Finding a crystal with a given maximum zone-centre phonon frequency without LO shift among crystals of space group Cm

The aim is to find, among 9 crystals of space group Cm, one with a maximum zone-centre phonon frequency without LO shift of 492 cm⁻¹, within a tolerance of 20 cm⁻¹. The calculations use PBEsol in the unnamed code and are done one candidate at a time. Earlier calculations provide the volume per atom for all candidates. They are collected here.

\begin{tabular}{lr}
\hline
candidate & volume per atom (Å³) \\
\hline
Al5BP6 & 18.7 \\
CaMg2ZnCd2S6 & 23.8 \\
YAl2InO6 & 11.3 \\
Li2GeSe3 & 23.2 \\
CaMg2ZnCd2O6 & 14.0 \\
AlGaInSb3 & 30.6 \\
Sc2TiSiO7 & 12.2 \\
CaMg2ZnCd2Se6 & 27.4 \\
Al3GaO6 & 9.8 \\
\hline
\end{tabular}

Earlier results for crystals of space group Cm show that those with a larger volume per atom mostly have a lower maximum zone-centre phonon frequency without LO shift. This guides the choice of the next candidate.

First we calculate CaMg2ZnCd2S6, which gives 364 cm⁻¹. Since the value falls short of the target, Al5BP6 was taken next because of its smaller volume per atom of 18.7 Å³. The result is 613 cm⁻¹. The last two results, joined by a straight line, suggest a volume per atom of about 21.2 Å³. Among those left, Li2GeSe3 (23.2 Å³) is closest. The result is 467 cm⁻¹. No candidate was found. Going by the results collected and the rule used to choose candidates, a crystal that meets the target would have a volume per atom between 18.7 Å³ and 23.2 Å³. None of the candidates still untried falls there. The best result, 467 cm⁻¹, belongs to Li2GeSe3.